# Setting the Young's modulus of ZnO (wurtzite) by variation of share of Zn replaced by Cd

Target for this series: a Young's modulus of 76.8 GPa for ZnO (wurtzite), within 2.0 GPa, by adjusting the share of Zn replaced by Cd. Calculations are done with CHGNet 0.3.0 in the chgnet package. Only the settings 0, 33.3, 50, 83.3 and 100 % were available for the calculations.

The series began at 50 %, with a result of 69.0 GPa. The value falls short of the target, and one run alone does not indicate the direction. A second run at 33.3 % gave 75.7 GPa. This result falls within the accepted tolerance around the target of 76.8 GPa. No further setting was tested.